Using VASP with PBE+D3(BJ), we change the biaxial strain in the (001) plane for GeSnO4 (Cmmm) until its minimum optical phonon frequency lies within 1 cm⁻¹ of 108 cm⁻¹. No setting other than 0, +1, +2 and +3 % can be run.

A first calculation at +3 % yields 124 cm⁻¹. Since the first run, at an extreme setting, came out too high, the search can only move in one direction. +1 % is next and yields 114 cm⁻¹. A straight line through the last two runs reaches the target near −0.2 %. The nearest available setting is 0 %, which gives 109 cm⁻¹. The result is close enough to 108 cm⁻¹, and the search ends here.

Table of the runs described above, in the order made:

```
strain (%)  min. optical phonon at Γ (cm⁻¹)
3                                       124
1                                       114
0                                       109
```